Pressure as a handle on the volume per atom of SiGe (wurtzite)

Using r2SCAN in the unnamed code, we vary the pressure for SiGe (wurtzite) until its volume per atom comes to 17.88 Å³, within 0.20 Å³. Runs are possible only at the following settings: -2, -1, 0, 0.9, 2.1, 4.5, 15, 22.5 and 30 GPa.

We start at 0 GPa and obtain 21.30 Å³.

Our value is too high. It is known that pressure lowers the volume per atom. Following that, we try 4.5 GPa and obtain 20.30 Å³.

A straight line through the two latest results hits the target at about 15.39 GPa. The closest setting is 15 GPa, with a result of 18.65 Å³.

From the last two runs, a linear estimate places the target at about 19.90 GPa. At 22.5 GPa, the nearest available setting, we obtain 17.78 Å³.

That is close enough to the target of 17.88 Å³, and the search stops.